Problem: find the share of Se replaced by Te at which the volume per atom of W3MoSe4S4 (Pm) reaches 21.5 Å³ within 0.1 Å³. The volume per atom is calculated with rev-vdW-DF2 in CP2K. Runs can be performed at 0, 25, 50, 75 and 100 %, and at no other setting.

Run 1: at 50 %, result 20.8 Å³. Result below target, direction unknown. Second run at 100 %: 22.2 Å³. The linear estimate based on the last two runs is 75 %. At 75 %, the nearest setting available, the result is 21.5 Å³. The tolerance is met, and no further runs are needed. The search took three runs.